For SiGe (zinc blende), we look for the share of Si replaced by Sn that brings the Debye temperature to 353.5 K, allowing a tolerance of 10.0 K. Each run is a calculation with LDA in CP2K. We should keep in mind that runs can only be made at the following settings: 0, 25, 50, 75 and 100 %.

We begin at 0 % and obtain 468.9 K. With the first run at one end of the range and its value too high, there is only one direction left to search. 25 % comes next and yields 398.5 K. A linear estimate from the last two runs puts the target at roughly 41 %. The nearest setting is 50 %, which gives 347.2 K. That meets the tolerance, and we can stop after three runs.